**Finding the biaxial strain in the (001) plane at which CsO (Immm) reaches a given mean nearest-neighbour distance**

At which biaxial strain in the (001) plane does CsO (Immm) have a mean nearest-neighbour distance of 2.211 Å, within 0.001 Å? The calculations below, done with PBEsol in VASP 6.6.1, answer this. Settings other than -1.2, 0, +1.2 and +2.4 % cannot be run.

Run one, at 0 %: 2.205 Å. The value so far is too low. Since stretching a crystal usually moves its atoms apart, the next run was +1.2 %, which gave 2.210 Å. That is within the tolerance of the target, so the search ends here.